### Thickness of a film with (110) faces as a means of setting the ionisation energy of Li2S (antifluorite)

This page records a search for the thickness of a film with (110) faces that brings the ionisation energy of Li2S (antifluorite) to 5.233 eV (tolerance 0.010 eV), using vdW-DF as implemented in SIESTA. Structural relaxation was carried out beforehand with PBEsol, and the resulting structures were used without further change. The available settings are limited to 4, 8, 12 and 16 Å.

Starting at 12 Å, the calculation returns 5.448 eV. As the value exceeds the target and the direction is not yet known, the next run is placed at 16 Å. It gives 5.451 eV. The previous step increased the distance from the target. A run on the other side, at 4 Å, gives 5.228 eV. This meets the target: at 4 Å the value is 5.228 eV.